Task: find the biaxial strain in the (001) plane at which Sc2Ga3InN6 (Pm) has a minimum direct gap of 0.661 eV ± 0.040 eV, using PBEsol in VASP. The available settings are -1, 0, +1 and +2 %, and no others.

We start at 0 % and obtain 0.967 eV. The value exceeds the target. To find the direction, a second run is made at -1 %. It gives 1.106 eV.

A straight line through the last two results points to roughly +2.2 %. We take +2 %, the nearest setting available, and get 0.579 eV. Since the runs at 0 % and +2 % bracket the target, we try +1 % in between and get 0.772 eV. Result: no suitable setting. The target 0.661 eV falls between the results of the adjacent settings +1 % and +2 %, both outside the tolerance. Best is +2 %, with 0.579 eV, and a linear estimate gives about +1.6 %.